The aim is to find the strain along [11-20] under uniaxial stress at which AlBAsN (P-6m2) has a transverse strain of -0.30 %, to within 0.06 %. The runs use PET-OMat-S+D3(BJ) in UPET 0.3.1. Keep in mind that runs are restricted to -2, -1, +1 and +2 %.

Run one is at -1 % and yields 0.29 %.

The value so far is too high. Since a crystal that is stretched in one direction usually shrinks across it, the next setting to try is +1 %. It gives -0.32 %.

This meets the target, and we stop.